### Adjusting strain along [010] under uniaxial stress to reach a target volume per atom for WMo3 (Cmmm)

The question is which strain along [010] under uniaxial stress brings the volume per atom of WMo3 (Cmmm) to 15.41 Å³, within 0.01 Å³. It is answered by PBEsol calculations carried out with CP2K 2026.2. Runs are available at -4.5, -3, -1.5 and 0 % and at no intermediate or further settings.

The first calculation is done at 0 % and gives 15.57 Å³.

Because stretching a crystal usually gives it more volume, a value that is too high indicates which side to search. The next setting was -3 %, and the result was 15.41 Å³.

The result is within the tolerance, which ends the search. In total, two runs were needed.